I wanted to find the strain along [010] under uniaxial stress at which Fe2Ni3Ru3 (Pmmm) has a volume per atom of 12.26 Å³ (tolerance 0.01 Å³), so I ran UPET 0.3.1 with PET-OMat-S at several settings. I can't choose the setting freely. The runs can be done at -2.4, -1.2, 0, +1.2 and +2.4 % and at no other values.

The first calculation was at 0 %. It came out at 12.18 Å³. The last result was too low, and since stretching a crystal usually gives it more volume, +2.4 % was the sensible next setting. That run gave 12.26 Å³. This is close enough to 12.26 Å³, and the search ended with that run.